Calculations with PBE, run in GPAW, are used to find the share of V replaced by Cr that gives TaVC2 (P-6) a density of 9.679 g/cm³ within 0.020 g/cm³. Runs may be made at 0, 33.3, 66.7 and 100 %. No other settings are possible.

The first run, at 100 %, gives 10.022 g/cm³. Since the first run was made at an extreme setting and returned a value that was too high, the search can continue in one direction only. The next run used 33.3 % and gave 9.684 g/cm³. The target is 9.679 g/cm³, and this result falls within the tolerance. The search ends after two runs.